Screening of crystals that contain cobalt for a target density

Which of 14 crystals that contain cobalt has a density of 3.82 g/cm³, to within 0.30 g/cm³, is determined by calculating one candidate after another with MACE-MPA-0 in MACE.

Known values of the mean atomic mass are collected for every candidate in the table below.

| candidate | mean atomic mass (u) |
|---|---|
| FeCo3S8 (R-3) | 41 |
| Co3Ni2Pd2 (R3m) | 72 |
| Al5Co (R-3c) | 32 |
| InCoAgSe3 (Cm) | 86 |
| NbCoIrRu (Pmmm) | 111 |
| CoNi4Si10 (R-3m) | 38 |
| Co10NiCu (P3m1) | 59 |
| TiCoCuPt (Pmmm) | 91 |
| Ga12CoIr3 (Amm2) | 92 |
| HfCoNiSi2 (P4/nmm) | 70 |
| TaAlCoCu (P4mm) | 83 |
| CaZnAl8Co2 (Cmmm) | 37 |
| Co2NiSi6 (I4/mmm) | 38 |
| Fe2Co2Ni7Cu (P-4m2) | 59 |

In earlier results for crystals that contain cobalt, the mean atomic mass and the density mostly increase together. This relation, limited to crystals that contain cobalt, served as a guide in the search.

1. The calculation for FeCo3S8, chosen as the first candidate, gives 5.04 g/cm³.
2. As the value exceeds the target, a candidate with a lower mean atomic mass is chosen, namely Al5Co (32 u), which yields 3.71 g/cm³.

As this value lies within the tolerance of the target, the search among the crystals was concluded with this candidate.